The aim is a density of 4.40 g/cm³, within 0.10 g/cm³, among 9 crystals of space group R-3 that contain fluorine. Each candidate gets its own PET-OMat-S calculation in UPET 0.3.1. For guidance, the table gives the known mean atomic mass of every candidate.

\begin{tabular}{lr}
\hline
candidate & mean atomic mass (u) \\
\hline
MnWF6 & 44.1 \\
ZnPtF6 & 46.8 \\
LiNbF6 & 26.7 \\
CdSnF6 & 43.1 \\
ScInF6 & 34.2 \\
ZnWF6 & 45.4 \\
PdPtF6 & 51.9 \\
CsBiF6 & 57.0 \\
LiAsF6 & 24.5 \\
\hline
\end{tabular}

Guiding the choice: in earlier results for crystals of space group R-3 that contain fluorine, those with a higher mean atomic mass mostly had a higher density.

1. A first calculation on ScInF6 returns 3.39 g/cm³.
2. With the value too low, MnWF6 comes next for its higher mean atomic mass of 44.1 u, and it gives 4.39 g/cm³.

Found it. This crystal meets the tolerance after two runs.